This report tracks a search: we vary the biaxial strain in the (0001) plane for In2S3 (R-3m) until its band gap reaches 0.222 eV within 0.006 eV, calculating with LDA in CP2K 2026.2. At present the workflow accepts just the settings -1.5, -0.75, 0 and +0.75 %.

At −1.5 %, the first calculation yields 0.299 eV. At the outermost setting the first run gives a value that is too high. The remaining candidates all lie on one side, and the next run, with 0 %, gives 0.224 eV. The search ends here: 0 % gives 0.224 eV, which meets the target.